### Crystals of three elements with a target band gap: a computational search

We search 8 crystals of three elements for a band gap of 3.87 eV, allowing a tolerance of 0.08 eV. Each candidate is treated individually with VASP 6.6.1 at the SCAN level. Prior to these calculations, all structures had been relaxed using PBEsol. The following table gives the known mean atomic mass for all candidates.

```
candidate          mean atomic mass (u)
Au4BrCl3 (P4/mmm)                 121.8
GaAlAs2 (P3m1)                     61.6
LiNbO3 (R3c)                       29.6
In6PN5 (Cm)                        65.8
Cs2ZrI6 (Fm-3m)                   124.3
Si3GeSn2 (I-4m2)                   65.7
Ag2PtH2 (Immm)                     82.6
Cs3RbH4 (Pm-3m)                    61.0
```

As earlier results for crystals of three elements show, candidates whose mean atomic mass is higher usually have a band gap that is smaller. The search is steered by this trend.

1. The first candidate is Au4BrCl3, with a calculated band gap of 0.00 eV.
2. The value lies below the target. The next candidate, Cs3RbH4, has a lower mean atomic mass of 61.0 u and gives 2.05 eV.
3. With the result too low, LiNbO3 is selected for its lower mean atomic mass (29.6 u). Its calculated value is 3.87 eV.

This identifies the crystal sought, and no further candidates need to be examined.